I want to know at what biaxial strain in the (100) plane the minimum direct gap of ZrHfS4 (P2/m) comes to 0.844 eV, within 0.004 eV, and I determine this from PBE+D3(BJ) calculations run in the unnamed code. I can run the calculation at -2, -1, 0, +1 and +2 % and at no other setting.

At 0 % the result is 0.899 eV. That is too high, and one run does not tell me which direction to go, so I tried -1 % next. It gives 0.879 eV. A straight line through the last two runs reaches the target at about -2.8 %. The nearest available setting is -2 %, which gives 0.842 eV. This value is acceptable, and I stopped the search.